### Search among crystals that contain germanium for a chosen density

PBE+D3 calculations in CP2K are used to find, among 9 crystals that contain germanium, one with a density of 4.544 g/cm³. A result within 0.090 g/cm³ counts as a match. Candidates are calculated one by one. Each candidate is listed below with its mean atomic mass, which is already known.

| candidate | mean atomic mass (u) |
|---|---|
| ZnGeN2 (Pna2_1) | 41.51 |
| Si2GeSnSe8 (Pmmm) | 73.27 |
| SiGe3 (P3m1) | 61.49 |
| Si3Ge8C (Pm) | 56.44 |
| La6ZnGeC2 (P4/mmm) | 99.55 |
| GePb3C2 (Imm2) | 119.71 |
| Ge5Sn3 (P3m1) | 89.91 |
| ZnGeAsP (P3m1) | 60.98 |
| GeSn2Sb (Cm) | 107.95 |

The choice is guided by earlier results for crystals that contain germanium. In these, a higher mean atomic mass mostly comes with a higher density. Starting with Ge5Sn3 gives 5.284 g/cm³. This is too high. A crystal with a lower mean atomic mass is next: Si2GeSnSe8, with 73.27 u. It gives 5.056 g/cm³. Too high. SiGe3 is chosen next for its lower mean atomic mass of 61.49 u. The result is 4.498 g/cm³. This crystal is the one sought. The search ends.